Aim: find the strain along [010] under uniaxial stress at which CoPdSi2 (P2_1) has a density of 7.28 g/cm³, within 0.01 g/cm³. The runs use PET-OMat-S in UPET. Worth bearing in mind that runs are limited to -3, -1.5, 0, +1.5 and +3 %.

A first calculation at 0 % comes out at 7.31 g/cm³.

Current result too high. Physically, stretching a crystal usually lowers its density. That points towards +3 %, which returns 7.26 g/cm³.

A straight line through the last two runs reaches the target at about +1.8 %. The nearest setting available is +1.5 %, which gives 7.28 g/cm³.

This meets the target of 7.28 g/cm³ to within the tolerance, and the search ends.